For NbP (I4_1md), which biaxial strain in the (001) plane gives a density of 6.48 g/cm³, within 0.01 g/cm³? Each run is an r2SCAN calculation in the unnamed code. The calculations can be done at -0.5, 0, +0.5 and +1 % and at no other setting.

Start at 0 %. Result: 6.44 g/cm³. Because stretching a crystal usually lowers its density and the current value is too low, the next setting to try is −0.5 %. This yields 6.48 g/cm³. At −0.5 %, 6.48 g/cm³. The target of 6.48 g/cm³ is reached.